## The biaxial strain in the (001) plane at which InAs (zinc blende) attains a prescribed volume per atom

Calculations with PBEsol, carried out in VASP, are used to find the biaxial strain in the (001) plane at which InAs (zinc blende) has a volume per atom of 28.00 Å³, to within 0.04 Å³. At settings other than -3, -2, -1 and 0 %, no runs could be done.

The search begins at 0 %, where the result is 28.26 Å³. The current result is too high, and stretching a crystal usually gives it more volume. This fixes the side on which the next setting is chosen. At −2 % the calculation gives 27.74 Å³.

A linear estimate from the last two results places the target near −1.0 %. The run is made at −1 %, the closest available setting, and yields 28.01 Å³. This lies within the tolerance, and the search ends after three runs.

For reference, the complete sequence of runs is given below.

```
strain (%)  volume per atom (Å³)
0                          28.26
−2                         27.74
−1                         28.01
```